**The band gap of GaAlAs2 (P-4m2) as a function of biaxial strain in the (001) plane: locating a target value**

The aim here is to find the biaxial strain in the (001) plane at which the band gap of GaAlAs2 (P-4m2) comes to 0.90 eV, within 0.01 eV. Each step is a PBE calculation run in CP2K. Since calculations could be done at -1.6, -0.8, 0, +0.8 and +1.6 % only, the question must be answered among these values.

At 0 %, the starting point, the result is 0.83 eV. The value is below the target. With only one point we cannot tell the direction, so we try +1.6 % as well, which gives 0.61 eV. From a straight line through the two latest points, the target should lie at roughly -0.51 %. A run at -0.8 %, the nearest setting to this, yields 0.87 eV. The step helped but was too small, so we continue to -1.6 % and find 0.90 eV. The run at -1.6 % gives 0.90 eV and so meets the target. In total we needed four runs.

Here, in the order they were made, are all the runs discussed above.

| strain (%) | band gap (eV) |
|---|---|
| 0 | 0.83 |
| 1.6 | 0.61 |
| -0.8 | 0.87 |
| -1.6 | 0.90 |